At which share of Pb replaced by Sn does the lattice parameter a of PbSe (rock salt) come to 6.067 Å, within 0.008 Å? The search answers this with PET-OMAD-S calculations in UPET 0.3.1. Calculations are available only at 0, 25, 50, 75 and 100 %.

The search starts at 75 %. The result is 5.989 Å. This is below the target. A second point is needed to see the trend. At 25 % the value is 6.069 Å. This value is close enough to the target. The search is complete. The runs interpolate to about 26.2 % for a value of exactly 6.067 Å.